At which strain along [1-100] under uniaxial stress does the density of Li2TaNbO6 (R-3) reach 5.731 g/cm³, within 0.004 g/cm³? We answered this with calculations using SevenNet-l3i5 in SevenNet. The available runs are restricted to -1.5, -0.75, 0, +0.75 and +1.5 %, and intermediate settings were not computed.

We started at 0 %, which gives 5.775 g/cm³.

It is known that stretching a crystal usually lowers its density. As the value so far is too high, the search turned to +0.75 %, where the result was 5.753 g/cm³.

From a straight line through the two latest points, the target should lie at about +1.50 %. The closest setting, +1.5 %, gives 5.731 g/cm³.

This lies within the tolerance around the target of 5.731 g/cm³, so the search ends after three runs.